The question is at which biaxial strain in the (001) plane the band gap of Al2O3 (C2/m) comes to 4.46 eV, within 0.02 eV. It is settled by WC calculations run in GPAW 26.7.0. These calculations use structures previously relaxed with PBEsol. Runs are possible only at 0, +1, +2 and +3 %.

The first run, at 0 %, gives 4.57 eV. Result too high at the extreme setting used first. Only one side is left to try, starting with +2 %: 4.32 eV. Following a straight line through the last two runs, about +0.9 % should hit the target. At +1 %, the nearest setting available, the result is 4.45 eV. Target reached within the tolerance after three runs, so no further runs are needed.